A search for a given formation energy among crystals of space group Pmn2_1

Which of 14 crystals of space group Pmn2_1 has a formation energy of -0.5009 eV/atom, within 0.0500 eV/atom? The formation energy is calculated with PBEsol in GPAW, one candidate at a time. The mean atomic mass of each candidate is already known and is listed below:

```
candidate,mean atomic mass (u)
GeSn2C,80.5
Ga6CoIr,83.7
AuAsF4,58.0
CoPdB2,46.7
CdSO4,34.7
AgSbF4,50.9
InCuAu2Sn4,130.9
VWC,82.3
ZnGa4Au,90.2
HgGeSe2,107.8
Fe3NiP2,48.0
NbBiTe4,135.4
VMnP2,42.0
Co2SiGe,54.6
```

The choice is guided by earlier results for crystals of space group Pmn2_1, where a higher formation energy is mostly found together with a higher mean atomic mass.

1. As a first candidate, CoPdB2 gives -0.2288 eV/atom.
2. The result is too high, so the search moves to a lower mean atomic mass. For CdSO4, with 34.7 u, the value is -1.4294 eV/atom.
3. From a linear estimate based on the last two results, the target lies near a mean atomic mass of 44.0 u. We take VMnP2 (42.0 u) and get -0.7678 eV/atom.

No untried candidate has a mean atomic mass between 42.0 u and 46.7 u, which is where the results so far and the search rule place the wanted crystal. With that, the search is over after three runs. The nearest value came from VMnP2: -0.7678 eV/atom.